This search aims to identify, among 14 crystals of four elements, one whose maximum zone-centre phonon frequency without LO shift equals 201 cm⁻¹ within 30 cm⁻¹. The maximum zone-centre phonon frequency without LO shift of each candidate is computed individually with PET-OMat-S in UPET.

The volume per atom of each candidate is known from earlier calculations and is listed below.

| candidate | volume per atom (Å³) |
|---|---|
| LaCeRu2Sn2 (P-6m2) | 23.1 |
| TiCoNiSi6 (I4mm) | 14.2 |
| Sc2AlInN4 (P2/m) | 11.2 |
| MnGa2SiO6 (P-6m2) | 11.1 |
| NiPd2PtSi2 (P-4m2) | 15.0 |
| CoNi2PtSi2 (P3m1) | 11.8 |
| NiPd3Pt2Si3 (Pm) | 14.2 |
| Hf2TiCN2 (Imm2) | 11.3 |
| TaCo4Ni2Mo (Amm2) | 11.8 |
| BaHfAl4Au4 (P4mm) | 20.6 |
| Al2NiCu2Ag3 (Amm2) | 14.6 |
| ScGe2SbTe2 (P4mm) | 24.4 |
| ZnCdW2O8 (P2) | 12.4 |
| NaSmNi4Si2 (P-6m2) | 16.9 |

In earlier results for crystals of four elements, the volumes per atom and maximum zone-centre phonon frequencies without LO shift mostly move in opposite directions: a larger volume per atom goes with a lower maximum zone-centre phonon frequency without LO shift. The search draws on this.

The search starts with NiPd2PtSi2, for which the calculation gives 358 cm⁻¹. Since the value exceeds the target, the next candidate should have a larger volume per atom. The calculation for NaSmNi4Si2, whose volume per atom is 16.9 Å³, gives 378 cm⁻¹. The result for NaSmNi4Si2 departs from the expected trend and lies further from the target. This indicates that the volume per atom alone does not govern the outcome. The search proceeds nonetheless. As the value is too high, a candidate with a larger volume per atom is selected, namely BaHfAl4Au4, with 20.6 Å³. Its result is 389 cm⁻¹. The value for BaHfAl4Au4 lies further from the target than before, although the rule of thumb suggested otherwise. Factors other than the volume per atom therefore play a role. The search is continued. To bring the result down, a candidate with a larger volume per atom is needed. The next calculation is for ScGe2SbTe2, with a volume per atom of 24.4 Å³, and gives 203 cm⁻¹. The crystal thus meets the target of 201 cm⁻¹, and the search concludes.